Calculations with PBEsol in VASP were used to find the biaxial strain in the (10-10) plane that brings the in-plane stress of CdZnS2 (P6_3mc) to 1.107 GPa within 0.200 GPa. The computed settings are restricted to -2, -1, +1 and +2 %.

The search starts at −2 %, with a result of −2.155 GPa.

The value obtained so far is too low, and more stretching needs more tensile stress. The search therefore moved to −1 %, where the result is −1.078 GPa.

A linear estimate based on the last two runs gives about +1.0 %. Of the available settings, +1 % is closest. It yields 1.066 GPa.

This meets the target: +1 %, with 1.066 GPa, after three runs.